Setting the density of states near the Fermi level of NdMg (P4/mmm) by biaxial strain in the (001) plane

Target: a density of states near the Fermi level of 5.145 states/eV per atom for NdMg (P4/mmm), tolerance 0.004 states/eV per atom. Variable: biaxial strain in the (001) plane. Calculations: PBEsol in FLEUR. Only the settings -2, -1, 0, +1 and +2 % can be run.

At 0 %, the first result is 5.175 states/eV per atom.

The result is above the target. A second run at −2 % is needed to see which way to go, and it gives 5.135 states/eV per atom.

Results at −2 % and 0 % bracket the target. The next run is at −1 %, which lies between them, and gives 5.146 states/eV per atom.

This satisfies the tolerance, so no further runs are needed. Total: three runs.

Runs described above, in the order in which they were made:

```
strain (%),DOS within 0.4 eV of the Fermi level (states/eV per atom)
0,5.175
-2,5.135
-1,5.146
```